### Selection among crystals that contain nickel of a crystal with a prescribed density

Among 13 crystals that contain nickel, a crystal is sought whose density is 14.362 g/cm³, to within 0.300 g/cm³. For this purpose the density is calculated candidate by candidate with PBE using VASP. The following table gives the mean atomic mass of the candidates, which is available before any calculation is made.

\begin{tabular}{lr}
\hline
candidate & mean atomic mass (u) \\
\hline
NiMoSi2 (Pmn2\_1) & 53 \\
MnNiP (Pnma) & 48 \\
Co3Ni2Ru (P3m1) & 66 \\
SrNi4PbO6 (Cmmm) & 52 \\
FeNi6Pt (P4/mmm) & 75 \\
TiCoNiSi3 (R3m) & 42 \\
Al5Ni2 (R-3m) & 36 \\
FeCoNi (I4mm) & 58 \\
TiNiRuW (F-43m) & 98 \\
Fe8Co5Ni3 (P2/m) & 57 \\
NiPt2Ge (Pmn2\_1) & 130 \\
NiPdSiGe (Pmc2\_1) & 66 \\
Al3NiCuRu3 (Amm2) & 63 \\
\hline
\end{tabular}

Among crystals that contain nickel, earlier results indicate that the density is mostly higher where the mean atomic mass is higher. The candidates are selected with this in mind.

A value of 4.987 g/cm³ results for TiCoNiSi3, the first candidate. This result is too low, so a crystal with a higher mean atomic mass is taken next: NiPt2Ge, with a mean atomic mass of 130 u. It gives 14.164 g/cm³. The result lies within the tolerance of the target, so this is the crystal that was looked for, and the search is concluded after two runs.